Here we search for the pressure that gives NbN (NiAs type) a mean nearest-neighbour distance of 2.1934 Å, to within 0.0010 Å. The calculations are done with r2SCAN, using the unnamed code. The settings available to us are limited to 0, 4, 8 and 12 GPa, so the search has to stay within these values.

The first run, at 0 GPa, gives 2.2105 Å. At this point the result is too high. Here a basic fact helps us: pressure usually brings the atoms closer together. Following it, we choose 8 GPa for the next run and obtain 2.1936 Å. That result lies within the tolerance, and we can stop here. The search took two runs.